# Screening films with (100) faces that contain silicon for a given density of states near the Fermi level

The aim is to find which of 15 films with (100) faces that contain silicon has a density of states near the Fermi level of 0.644 states/eV per atom, within 0.020 states/eV per atom. The density of states near the Fermi level is calculated with PBEsol in Quantum ESPRESSO, one candidate at a time.

From earlier calculations, the mean nearest-neighbour distance is known for every candidate. The values are shown below.

| candidate | crystal structure | film | mean nearest-neighbour distance (Å) |
|---|---|---|---|
| Si2GeC(100) | P-4m2 | 5.2 Å | 2.06 |
| NiPdSi2(100) | Pmn2_1 | 5.1 Å | 2.28 |
| TiTaCo2Si2(100) | Pmn2_1 | 7.3 Å | 2.33 |
| Ca2SiGeB2P2(100) | – | 8 Å, Si at the surface | 2.18 |
| SrAuSi3(100) | I4mm | 6.6 Å | 2.63 |
| TiPtSiGe(100) | – | 7 Å, Pt at the surface | 2.47 |
| Ni2Si(100) | Pnma | 7.4 Å | 2.29 |
| MoSiGe(100) | I4mm | 11.4 Å | 2.59 |
| ZrTiSi2(100) | Pmn2_1 | 5.6 Å | 2.49 |
| CaMnSi(100) | P4/nmm | 9.7 Å | 2.51 |
| NiSi(100) | – | 8 Å, Si at the surface | 2.26 |
| TiSi(100) | Cmmm | 9.0 Å | 2.61 |
| Ti2Si3Ge(100) | C2 | 4.2 Å | 2.46 |
| Ni2SiGe(100) | – | 9 Å, Ge at the surface | 2.33 |
| WSiGe(100) | I4mm | 6.5 Å | 2.57 |

The choice is guided by earlier results for films with (100) faces that contain silicon, in which a larger mean nearest-neighbour distance was mostly accompanied by a higher density of states near the Fermi level.

1. The first calculation is made for NiSi(100) and yields 0.561 states/eV per atom.
2. Because the last result is too low, the search moves to a crystal with a larger mean nearest-neighbour distance, namely TiTaCo2Si2(100) (2.33 Å). The result is 1.077 states/eV per atom.
3. A linear estimate from the last two results suggests a mean nearest-neighbour distance of roughly 2.27 Å. The closest remaining candidate is NiPdSi2(100) (2.28 Å), which yields 0.384 states/eV per atom.
4. A straight line through the last two results places the target at a mean nearest-neighbour distance of about 2.30 Å. Of the remaining candidates, Ni2Si(100) comes nearest, with 2.29 Å, and it gives 0.638 states/eV per atom.

Since this result is within the tolerance of the target value, the search among the candidates is complete.